I searched for the share of Zr replaced by Ti at which the band gap of ZrHfS4 (P-3m1) comes to 0.185 eV, with a tolerance of 0.030 eV, running PBE+D3(BJ) in the unnamed plane-wave code. I can only run the calculations at 0, 25, 50 and 75 %, so the answer has to come from one of those settings.

First I tried 0 %. That gives 0.718 eV. With the first run placed at one end of the range of settings and its result too high, all remaining candidates lie on a single side. Among them, 25 % comes next, and it gives 0.410 eV.

Linearly, the last two runs point to about 43 %. I used 50 %, the nearest available setting, which comes out at 0.289 eV. A straight line through the last two runs reaches the target at about 71 %. The nearest setting I can use is 75 %, which gives 0.199 eV. This is close enough to 0.185 eV, so no further runs were needed.

For reference, this is the full list of runs, in the order they were done.

| share replaced (%) | band gap (eV) |
|---|---|
| 0 | 0.718 |
| 25 | 0.410 |
| 50 | 0.289 |
| 75 | 0.199 |